# Minimum direct gap among crystals that contain zinc

Among 11 crystals that contain zinc, one with a minimum direct gap of 1.790 eV, within 0.060 eV, was sought. Candidates were calculated one after another with PBEsol, using the unnamed plane-wave code. Earlier calculations had given the volume per atom for each candidate, listed in the table below.

\begin{tabular}{lr}
\hline
candidate & volume per atom (Å³) \\
\hline
MgZn6CdO8 (Cm) & 12.3 \\
Zn2PN3 (Cmc2\_1) & 10.4 \\
Zn6Te3SeS2 (P31m) & 24.0 \\
Zn5HgSe2S4 (P3m1) & 21.2 \\
ZnMoO4 (I4\_1/a) & 11.1 \\
Zn5Se2S3 (I-4m2) & 20.4 \\
ZnCdTe2 (P-4m2) & 30.9 \\
Mg2ZnCdS4 (P3m1) & 22.2 \\
Zn4TeSe3 (P3m1) & 23.7 \\
ZnCd3Te2Se2 (P3m1) & 29.5 \\
MgZnSe2 (R3m) & 24.2 \\
\hline
\end{tabular}

Among crystals that contain zinc, a larger volume per atom had mostly gone with a smaller minimum direct gap in earlier results. The choice was guided by this.

First, Zn6Te3SeS2 was taken, giving a minimum direct gap of 0.324 eV.

To raise the value, MgZn6CdO8 was calculated next, its volume per atom being 12.3 Å³ and thus smaller. The result was 0.766 eV.

Since the value fell short of the target, the next candidate was Zn2PN3, with a smaller volume per atom of 10.4 Å³. Its result was 3.347 eV.

A linear estimate from the last two results placed the target near a volume per atom of 11.5 Å³. The closest candidate left was ZnMoO4, with 11.1 Å³, which gave 1.794 eV.

The crystal therefore met the requirement, and the search stopped here.